# Matching a target longitudinal speed of sound within a set of crystals of space group I4/m

Among 8 crystals of space group I4/m, we look for one whose longitudinal speed of sound comes to 9.11 km/s, with a tolerance of 0.20 km/s. We compute the longitudinal speed of sound candidate by candidate, using PBE in VASP.

Earlier calculations supply the mean nearest-neighbour distance for all candidates, and I list them here.

```
candidate  mean nearest-neighbour distance (Å)
Mg4ZnS5                                 2.5820
Sc4InN5                                 2.2146
Mg4ZnSe5                                2.7165
YAl4N5                                  1.9882
Tl2Te5                                  2.9627
YIn4N5                                  2.3074
Mg4ZnO5                                 2.1142
YSc4N5                                  2.2344
```

For crystals of space group I4/m, earlier results link a larger mean nearest-neighbour distance to a lower longitudinal speed of sound in most cases, and this guides the choice.

We start with Mg4ZnS5, whose longitudinal speed of sound comes out at 6.85 km/s. This is below the target, so we pick a crystal with a smaller mean nearest-neighbour distance next: YIn4N5, with a mean nearest-neighbour distance of 2.3074 Å. It gives 6.02 km/s. The result for YIn4N5 moves away from the target, against the rule of thumb, so the mean nearest-neighbour distance is not all that counts. We continue the search. Since the last value is too low, the next candidate is YAl4N5, with a smaller mean nearest-neighbour distance of 1.9882 Å. We obtain 9.07 km/s. That is close enough to 9.11 km/s, and the search ends with this crystal.